# Matching a prescribed defect formation energy within hydrogen interstitials in crystals that contain selenium

Which of 11 hydrogen interstitials in crystals that contain selenium has a defect formation energy of 0.578 eV, to within 0.050 eV? The defect formation energy is obtained candidate by candidate from PBE calculations in VASP.

Earlier calculations give the maximum shift of a host atom of each candidate, as listed in the following table.

```
candidate,crystal structure,defect,max. shift of a host atom (Å)
MgCdSeS,R3m,"H interstitial, cell of 29 atoms",0.5
Cd2HgSeS2,P3m1,"H interstitial, cell of 25 atoms",0.7
MgCd5Se3S3,P3m1,"H interstitial, cell of 37 atoms",0.6
Sn2SeS3,Ima2,"H interstitial, cell of 25 atoms",0.2
Zn2Cd4SeS5,Cm,"H interstitial, cell of 25 atoms",0.5
MgZnSe2,R-3m,"H interstitial, cell of 29 atoms",0.4
PdTeSe,P3m1,"H interstitial, cell of 28 atoms",0.4
CdSe,rock salt,"H interstitial, cell of 33 atoms",0.2
InCuSe2,P3m1,"H interstitial, cell of 37 atoms",0.3
ZnCdSeS,P3m1,"H interstitial, cell of 37 atoms",1.4
MgZnSeS,P3m1,"H interstitial, cell of 37 atoms",0.6
```

Earlier results for hydrogen interstitials in crystals that contain selenium show that those with a larger maximum shift of a host atom mostly have a higher defect formation energy. This trend guides the choice of candidates.

1. For the first candidate, the H interstitial in Cd2HgSeS2, the calculation gives 0.821 eV.
2. This is too high, so a crystal with a smaller maximum shift of a host atom is taken next: the H interstitial in MgCd5Se3S3, whose maximum shift of a host atom is 0.6 Å. It gives 1.598 eV.
3. Contrary to the guide, the result for the H interstitial in MgCd5Se3S3 lies further from the target. The maximum shift of a host atom alone does not decide the outcome, so the search proceeds. Since the result is too high, the H interstitial in Sn2SeS3 is chosen next for its smaller maximum shift of a host atom (0.2 Å). Its calculation yields 0.404 eV.
4. A straight line through the last two results places the target at a maximum shift of a host atom of about 0.3 Å. Of the remaining candidates, the H interstitial in InCuSe2 comes closest (0.3 Å) and gives 0.574 eV.

This crystal thus meets the target of 0.578 eV within the tolerance and ends the search after four runs.